## Biaxial strain in the (0001) plane and the maximum zone-centre phonon frequency without LO shift of GaInAsP (R3m)

The question addressed here is at which biaxial strain in the (0001) plane the maximum zone-centre phonon frequency without LO shift of GaInAsP (R3m) comes to 325.07 cm⁻¹, allowing a deviation of 0.60 cm⁻¹. Calculations with MACE-MPA-0, run in MACE 0.3.16, are used to answer it. Calculations in this data set can be run only at -1.5, -0.75, 0, +0.75 and +1.5 %, and no intermediate settings are available.

The initial run is made at 0 % and gives 327.85 cm⁻¹. The result is too high, but one run cannot show which way the setting should change, so the next calculation is done at +1.5 %. It gives 322.28 cm⁻¹. According to a linear estimate based on the last two runs, the target is reached at about +0.75 %. The nearest available setting is +0.75 %, where the result is 325.02 cm⁻¹. The result falls within the tolerance around the target 325.07 cm⁻¹, which ended the search after three runs.